Sought among 10 films that contain mercury: a work function of 4.547 eV, within 0.030 eV. Candidates are calculated one at a time with PBE in VASP 6.6.1.

Below are the mean nearest-neighbour distances of all candidates, as calculated earlier.

| candidate | crystal structure | film | mean nearest-neighbour distance (Å) |
|---|---|---|---|
| HgSb4(001) | P2_1/c | 9.5 Å | 2.8878 |
| HgPtPb4(100) | I422 | 11.3 Å | 2.9465 |
| Na3In2Hg4(10-10) | – | 14 Å, In at the surface | 3.1008 |
| ZnNi2Hg(110) | – | 8 Å, Hg at the surface | 2.5129 |
| NaHg2(10-10) | – | 14 Å, Hg at the surface | 3.1519 |
| ZnHg(001) | – | 8 Å, Zn at the surface | 2.7255 |
| NaHg(001) | Cmcm | 5.3 Å | 3.1576 |
| InHg3(100) | Pmmn | 11.4 Å | 3.2742 |
| InCuHg2P2(001) | – | 7 Å, Hg at the surface | 2.8271 |
| LiHg3(0001) | P6_3/mmc | 7.2 Å | 3.1246 |

The search is guided by earlier results for films that contain mercury: where the mean nearest-neighbour distance is larger, the work function is mostly smaller. First candidate: ZnHg(001), 4.101 eV. Since the result falls short, the next pick has a smaller mean nearest-neighbour distance: ZnNi2Hg(110) at 2.5129 Å, yielding 4.540 eV. Close enough to 4.547 eV, so this is the crystal sought.